Target: electron affinity of GaSe (single layer) equal to 3.798 eV (tolerance 0.020 eV). Varied: share of Ga replaced by In. Method: PBE, CP2K 2026.2. The calculations use structures previously relaxed with PBEsol. Runs exist for 0, 33.3, 66.7, 83.3 and 100 % only. Other settings are not covered.

A first calculation at 0 % gives 3.611 eV. After the first run, at a boundary setting, the value fell short of the target. The search continues on the one remaining side with 66.7 %, which yields 3.906 eV. Fitting a straight line to the last two results puts the target near 42 %. The run at 33.3 %, the closest available setting, gives 3.797 eV. With 3.797 eV at 33.3 %, the target of 3.798 eV is met after three runs.